I tried to identify which of 12 crystals of space group P-3m1 has a volume per atom matching 21.6 Å³ within 0.6 Å³. For this I ran PET-OMat-S calculations in UPET, one candidate at a time. I started from the known mean atomic mass of the candidates, listed below.

<table>
<tr><th>candidate</th><th>mean atomic mass (u)</th></tr>
<tr><td>Zr2WN3</td><td>68</td></tr>
<tr><td>MgTl2C2</td><td>91</td></tr>
<tr><td>SrCd2Sb2</td><td>111</td></tr>
<tr><td>BeAl2C2</td><td>17</td></tr>
<tr><td>Fe2Si</td><td>47</td></tr>
<tr><td>WMo3N4</td><td>66</td></tr>
<tr><td>Zr2HfCN2</td><td>67</td></tr>
<tr><td>Al5CoAg2</td><td>51</td></tr>
<tr><td>HfNbN2</td><td>75</td></tr>
<tr><td>AuRhSn2</td><td>134</td></tr>
<tr><td>Ta2NbGe3</td><td>112</td></tr>
<tr><td>MgMnTe2</td><td>84</td></tr>
</table>

My choice was guided by a trend in earlier results for crystals of space group P-3m1: those with a higher mean atomic mass mostly also have a larger volume per atom.

The first candidate I calculated was Ta2NbGe3, and its volume per atom came out as 18.3 Å³. Since the result was below the target, I moved to a higher mean atomic mass and tried AuRhSn2 (134 u), which gave 21.4 Å³. This crystal is the one I was looking for, so the search ended there.